Target: a minimum direct gap of 2.9 eV ± 0.1 eV. Candidates: 11 crystals of space group P4/mmm. Method: SCAN, GPAW, one candidate per run. Geometries were taken from a prior relaxation with PBEsol. Below is the known mean atomic mass of every candidate.

| candidate | mean atomic mass (u) |
|---|---|
| K3BaSe2Cl | 64.00 |
| Ba2ZrTiO6 | 50.97 |
| Cs2YAgCl6 | 67.53 |
| Ca2ZrTiO6 | 31.52 |
| K3BaSe2I | 77.07 |
| ScInN2 | 46.95 |
| CsPbBrCl2 | 98.18 |
| CaZrAl2O6 | 28.13 |
| K3BaSe2Br | 70.35 |
| TiSnPb2O6 | 67.70 |
| Sr2ZrTiO6 | 41.03 |

Among crystals of space group P4/mmm, earlier calculations indicate that a higher mean atomic mass usually goes with a smaller minimum direct gap, and the search is guided accordingly. Sr2ZrTiO6 is calculated first, giving a minimum direct gap of 2.6 eV. Since the value lies below the target, Ca2ZrTiO6 is chosen for its lower mean atomic mass of 31.52 u. Its result is 2.4 eV. Against the rule of thumb, Ca2ZrTiO6 lies further from the target than before. The mean atomic mass evidently does not decide the matter alone, and the search goes on. Since the value lies below the target, CaZrAl2O6 is chosen for its lower mean atomic mass of 28.13 u. Its result is 2.9 eV. The result matches the target of 2.9 eV, so this crystal is the one looked for, found after three runs.